## Searching crystals that contain cobalt for a wanted formation energy

Here is the question. Which of these 11 crystals that contain cobalt has a formation energy of 0.211 eV/atom, within 0.020 eV/atom? We calculate the formation energy one candidate at a time, with PBE in GPAW. We start from what earlier calculations give us. That is the mean nearest-neighbour distance of every candidate, listed below.

```
candidate      structure  mean nearest-neighbour distance (Å)
Co3PdSiGe           Pmma                                 2.38
NbCo6W             P-6m2                                 2.50
MnZnCo2F8             Pm                                 2.05
Co2NiSi6           P-3m1                                 2.31
ZrCoH3              Cmcm                                 1.75
CoIr2RuSi8          P2/m                                 2.37
HfCo6Ge6          P6/mmm                                 2.46
Cd3CoNi3Ag          P4mm                                 2.60
Co2Pd          CdI2 type                                 2.50
Ti2TaCo8Mo          P3m1                                 2.46
Al3In3Co2CuAu         Pm                                 2.53
```

Earlier results for crystals that contain cobalt show a trend. Those with a larger mean nearest-neighbour distance mostly have a higher formation energy. We use this to guide the choice.

The first candidate is MnZnCo2F8. Its formation energy comes out at -1.985 eV/atom. The result is too low, so the next mean nearest-neighbour distance should be larger. Cd3CoNi3Ag has 2.60 Å. It gives 0.199 eV/atom. That is close enough to the target. This crystal is the one, and it took two runs to find.